Aim: among 14 gallium-doped crystals that contain nitrogen, find one with a substitution energy of 2.881 eV, within 0.200 eV. Candidates are calculated one by one with SevenNet-l3i5 in SevenNet.

Known distance to the site's neighbours per candidate, taken from previous calculations:

```
candidate    crystal structure                      defect  mean distance to neighbours (Å)
Si3N4                    Fd-3m  Ga-doped, cell of 28 atoms                            1.919
AlN                   wurtzite  Ga-doped, cell of 48 atoms                            1.958
SiGe5N8                     Pm  Ga-doped, cell of 28 atoms                            1.918
Ge2SiN4                  I-42d  Ga-doped, cell of 28 atoms                            1.934
InN                   wurtzite  Ga-doped, cell of 36 atoms                            2.007
Si2N2O                  Cmc2_1  Ga-doped, cell of 30 atoms                            1.882
Al3InN4                  P-43m  Ga-doped, cell of 32 atoms                            1.973
Y2C3N6                    C2/m  Ga-doped, cell of 33 atoms                            1.744
Si3Sn3N8                   P-6  Ga-doped, cell of 28 atoms                            1.945
Sc3Ta3Al2N2               Amm2  Ga-doped, cell of 30 atoms                            2.999
SiGe2Sn3N8                Imm2  Ga-doped, cell of 28 atoms                            2.134
V3Al3N8                     R3  Ga-doped, cell of 28 atoms                            1.947
Al2InN3                   P3m1  Ga-doped, cell of 36 atoms                            2.010
Si3Ge3N8                    Pm  Ga-doped, cell of 28 atoms                            1.907
```

The choice of candidate relies on earlier results for gallium-doped crystals that contain nitrogen, in which a larger distance to the site's neighbours mostly came with a lower substitution energy.

For Ga-doped Sc3Ta3Al2N2, calculated first, the result is −0.351 eV.

A smaller distance to the site's neighbours should raise the result. Candidate Ga-doped SiGe2Sn3N8 (2.134 Å) gives −0.432 eV.

The value for Ga-doped SiGe2Sn3N8 went the wrong way. The distance to the site's neighbours is evidently not the only factor. Being below the target, this result points to a crystal with a smaller distance to the site's neighbours. Ga-doped Y2C3N6, whose distance to the site's neighbours is 1.744 Å, gives 2.906 eV.

That matches the target within tolerance. The search ends with this crystal.